# Setting the pressure for a target minimum direct gap in RbCl (rock salt)

We look for the pressure that gives RbCl (rock salt) a minimum direct gap of 5.70 eV, within 0.01 eV, using MS2 calculations in GPAW. The available runs cover 0, 0.5, 1 and 1.5 GPa and nothing in between.

Starting from 1 GPa, the calculation gives 5.78 eV. That is too high, and a single run does not show which way to go, so a second run follows at 0.5 GPa. It gives 5.70 eV. The value meets the target of 5.70 eV within the tolerance. The search is complete after two runs.